Finding the pressure that gives ScAl3N4 (P3m1) the wanted effective hole mass

For ScAl3N4 (P3m1), we search for the pressure that gives an effective hole mass of 1.261 mₑ within 0.006 mₑ, calculating each setting with PBEsol in VASP. Keep in mind that calculations are available only at 0, 4, 8 and 16 GPa, so the answer has to be one of these settings.

The calculation at 0 GPa comes out at 1.333 mₑ.

Result of the first run, at an extreme setting: too high. Settings on one side are therefore excluded, and 8 GPa is run next. It gives 1.261 mₑ.

The result lies within the tolerance, and we are done.